Aim: find the share of K replaced by Cs at which the lattice parameter a of KCl (CsCl type) reaches 3.699 Å, within 0.030 Å. Calculations with LDA in VASP 6.6.1 answer this. Only the settings 0, 33.3, 50, 83.3 and 100 % can be computed.

First run at 50 %. Result: 3.848 Å. The value so far is too high. A second run follows at 100 %, to see which way to go. Result: 3.975 Å.

The direction was wrong. The next run is at 33.3 %. Result: 3.784 Å. Drawing a straight line through the last two results points to about 4 %. The next run is at 0 %, the nearest possible. It gives 3.640 Å. The target 3.699 Å falls between two neighbouring settings, 0 % and 33.3 %. Neither result is within the tolerance. The search stops here. The nearest result comes from 0 % and is 3.640 Å. Interpolating linearly, the target would be reached at about 14 %.